Calculations with PET-OMat-S in UPET are used to identify which of 13 crystals of space group P4/mmm that contain carbon reaches a Young's modulus of 133.7 GPa, within 10.0 GPa, by taking the candidates one at a time.

From earlier calculations, we know the formation energy of each candidate. The values are collected in the table below.

| candidate | formation energy (eV/atom) |
|---|---|
| Mn6ZnGeC2 | −0.126 |
| Co6GeSnC2 | −0.001 |
| HfCrC2 | −0.214 |
| Sc6AlGaC2 | −0.654 |
| Na4Ca2CS2 | −0.256 |
| Mn2FeSiC | −0.149 |
| ZrTaCN | −1.166 |
| TaNbCN | −0.771 |
| TiTaC2 | −0.825 |
| Y6AlGaC2 | −0.493 |
| Mn6AlCuC2 | −0.117 |
| Ti6AlGaC2 | −0.639 |
| Ga3Ni9C | −0.231 |

For crystals of space group P4/mmm that contain carbon, earlier results suggest that the formation energy and the Young's modulus tend to move in opposite directions: a higher formation energy mostly comes with a lower Young's modulus. This guides the choice of candidates. For the first candidate, TaNbCN, the Young's modulus is found to be 348.7 GPa. That result is too high, so a crystal with a higher formation energy comes next: Mn6AlCuC2, whose formation energy is −0.117 eV/atom. It gives 190.8 GPa. Since the value lies above the target, we turn to a crystal with a higher formation energy, namely Co6GeSnC2 with −0.001 eV/atom, and obtain 138.4 GPa. This is within the tolerance around the target of 133.7 GPa, so the crystal sought has been found.